Which of 13 crystals that contain copper has a degree of spin polarisation near the Fermi level of 70.01 %, within 2.00 %? Candidates are calculated one after another with PBE in VASP 6.6.1.

Below, the volume per atom of each candidate is given as found in earlier calculations.

```
candidate          volume per atom (Å³)
Co2CuPd (P4mm)                    12.39
TiCuBi (P6_3/mmc)                 18.79
Mn2NiCuSb2 (R3m)                  18.11
NiCu (R-3m)                       11.33
CdCu2SnO4 (P4mm)                  15.55
MnZn2Cu (P4/mmm)                  13.26
Co2NiCu (R-3m)                    11.15
Mn2ZnCu (P4/mmm)                  13.53
Co2CuRu (Cm)                      12.01
CdCu2SiO4 (P-3m1)                 12.41
MnCoCuPd (Pmm2)                   13.18
CoNi2Cu2 (R3m)                    11.28
CoCu3 (R-3m)                      11.71
```

In earlier results for crystals that contain copper, crystals whose volume per atom is larger mostly had a lower degree of spin polarisation near the Fermi level. The search follows this rule within the family.

Starting with CdCu2SiO4 gives 38.26 %.

The value is below the target. A candidate with a smaller volume per atom, Co2NiCu at 11.15 Å³, gives 68.86 %.

With 68.86 %, Co2NiCu meets the target of 70.01 %. The search took two runs.